The question is which of 12 crystals of two elements has a Young's modulus of 227.8 GPa, within 10.0 GPa. The Young's modulus is calculated with LDA in SIESTA 5.4.2, one candidate at a time.

The volume per atom of each candidate is known from earlier calculations. The values are listed below.

| candidate | structure | volume per atom (Å³) |
|---|---|---|
| ScAl3 | Cu3Au type | 16.39 |
| Al2Ru | antifluorite | 15.97 |
| YN | rock salt | 14.07 |
| AuSn | NiAs type | 22.22 |
| Au3Pd | P-6m2 | 16.06 |
| MgTe | wurtzite | 32.92 |
| ZnTe | rock salt | 22.57 |
| ZnRh | CsCl type | 12.77 |
| AlCo | CsCl type | 10.90 |
| Al3Co2 | P-3m1 | 12.97 |
| InSe | rock salt | 24.49 |
| InSb | zinc blende | 33.99 |

Among crystals of two elements, a larger volume per atom mostly goes with a lower Young's modulus. Earlier results show this. The search uses it as a guide.

Au3Pd is calculated first. It gives 104.5 GPa.

The result falls short. The search moves to a smaller volume per atom. The candidate is AlCo, at 10.90 Å³. The result is 315.8 GPa.

By a straight line through the last two points, the target needs a volume per atom of about 13.05 Å³. Of the remaining crystals, Al3Co2 is closest with 12.97 Å³. It yields 223.4 GPa.

This crystal matches the target of 227.8 GPa. The search is complete after three runs.